## Locating the thickness of a film with (11-20) faces at which HfTiCN (R3m) attains a prescribed work function

This section follows a search for the thickness of a film with (11-20) faces that gives HfTiCN (R3m) a work function of 3.31 eV, within 0.01 eV, the work function being calculated with PBEsol in SIESTA 5.4.2. All structures had first been relaxed with PBE, and the present calculations were carried out on these relaxed structures. Only the settings 4.7, 6.3, 7.9 and 9.5 Å are open to calculation, which means that the value in question has to be located within this fixed set.

The first run, at 7.9 Å, gives 3.12 eV. As the result is too low and one run is not enough to tell the direction, we try 9.5 Å next, which gives 3.10 eV. Since the last change took the result further from the target, the next setting, 6.3 Å, lies on the opposite side. It yields 3.14 eV. Since the last step moved towards the target without reaching it, the setting is carried on to 4.7 Å, which yields 3.31 eV. That is close enough to 3.31 eV, so no further run is needed.